Locating a chosen electron affinity among films with (110) faces that contain selenium

Which of 8 films with (110) faces that contain selenium has an electron affinity of 4.7 eV, within 0.1 eV? To find out, the electron affinity is calculated with HSE06 in VASP for one candidate at a time. Geometries were taken from an earlier relaxation with r2SCAN. As a starting point, the band gap of each candidate is taken from earlier calculations and shown in the table.

| candidate | crystal structure | film | band gap (eV) |
|---|---|---|---|
| HgSe(110) | zinc blende | 10.9 Å | 0.990 |
| PbSe(110) | rock salt | 8.8 Å | 1.720 |
| TlCuSe2(110) | I-42d | 8.3 Å | 0.732 |
| ZnCu2GeSe2S2(110) | Pmn2_1 | 10.0 Å | 2.112 |
| SnSe(110) | rock salt | 8.4 Å | 1.216 |
| GaCuSe2(110) | I-42d | 4.0 Å | 3.072 |
| InAgSe2(110) | I-42d | 10.7 Å | 1.877 |
| InCuSe2(110) | I-42d | 6.1 Å | 1.596 |

Earlier results for films with (110) faces that contain selenium show that those with a larger band gap mostly have a smaller electron affinity. This trend guides the choice of candidates. The first candidate is GaCuSe2(110), whose electron affinity comes out at 3.3 eV. Below the target as it is, this result calls for a crystal with a smaller band gap. The choice falls on InCuSe2(110), with 1.596 eV, which gives 4.2 eV. Fitting a straight line to the last two results gives about 0.776 eV as the band gap for the target. With 0.732 eV, TlCuSe2(110) is the nearest candidate left, and it comes out at 4.7 eV. The crystal sought is therefore this one, found within the tolerance of the target after three runs.